To find which of 12 crystals that contain tantalum has a transverse speed of sound of 2.1 km/s within 0.1 km/s, we run PBE calculations in CP2K, one candidate at a time. The mean nearest-neighbour distance of every candidate is already known from earlier calculations. The table below collects these values.

| candidate | structure | mean nearest-neighbour distance (Å) |
|---|---|---|
| TaRe2 | I4/mmm | 2.7362 |
| ZrTaGe2 | R-3m | 2.6623 |
| TaC | zinc blende | 2.0848 |
| TaP | I4_1md | 2.5300 |
| TaFeSb | half-Heusler | 2.5844 |
| TaC | rock salt | 2.2297 |
| TaSi2 | I4/mmm | 2.6855 |
| TaW | Cmmm | 2.7839 |
| BaTaO3 | cubic perovskite | 2.2281 |
| LaTaGe2O8 | I-4m2 | 1.8649 |
| TaNbTe8 | P422 | 2.9129 |
| Ta3Nb | Fm-3m | 2.8708 |

Earlier work on crystals that contain tantalum suggests a helpful rule for them: where the mean nearest-neighbour distance is larger, the transverse speed of sound is mostly lower. This guides the choice.

Starting with TaC (zinc blende), the calculation gives 2.7 km/s. With the result above the target, we try TaC (rock salt), whose mean nearest-neighbour distance of 2.2297 Å is larger. Its result is 3.9 km/s. Against the rule of thumb, the result for TaC (rock salt) moved away from the target, so the mean nearest-neighbour distance is clearly not all that counts. The search continues. With the result above the target, we try Ta3Nb, whose mean nearest-neighbour distance of 2.8708 Å is larger. Its result is 2.1 km/s. That settles it: this is the crystal the search set out to find.